The target is a lattice parameter c of 25.170 Å for Li2La2Ti3O10 (I4/mmm), with a tolerance of 0.100 Å. The setting varied is the pressure. Each run uses PBEsol in VASP. Calculations are available only at 0, 4, 8 and 12 GPa.

The starting point is 0 GPa. There the value is 26.245 Å.

A result that is too high calls for a change of setting. The change is chosen because pressure usually shortens the lattice parameters. 8 GPa is taken next. It yields 24.821 Å.

The runs at 0 GPa and 8 GPa lie on either side of the target. A run at 4 GPa follows. Its result is 25.554 Å.

The search ends without a match. The results for the adjacent settings 4 GPa and 8 GPa bracket the target of 25.170 Å. Both miss the tolerance. The nearer result is 24.821 Å, from 8 GPa. A straight line between them crosses the target at about 6.1 GPa.